**The density of states near the Fermi level of crystals of space group C2/m and the search for a match**

Can one of 9 crystals of space group C2/m reach a density of states near the Fermi level of 0.15 states/eV per atom? A match within 0.03 states/eV per atom counts. We test candidates one after another with PBE, run in GPAW 26.7.0. A separate method, LDA, was used earlier to relax the crystal structures.

For each candidate, the table shows its known mean atomic mass.

| candidate | mean atomic mass (u) |
|---|---|
| RbKRe4As4 | 117 |
| InNiPt2 | 141 |
| TiNbAl6 | 38 |
| KYAl8 | 34 |
| Be3Cu | 23 |
| Nb2W3Mo2 | 133 |
| Cr2FeSe4 | 68 |
| Hf2Ta3 | 180 |
| CdNiPt2 | 140 |

For crystals of space group C2/m, earlier results point one way. When the mean atomic mass is higher, the density of states near the Fermi level is mostly higher too. That helps decide which candidate to try.

1. The search begins with CdNiPt2. The calculation gives 0.97 states/eV per atom.
2. Too high. KYAl8 has a lower mean atomic mass, namely 34 u, so it comes next. It gives 0.28 states/eV per atom.
3. The result is above the target. We turn to a crystal with a lower mean atomic mass: Be3Cu, at 23 u. Its result is 0.16 states/eV per atom.

This is the crystal the search was looking for.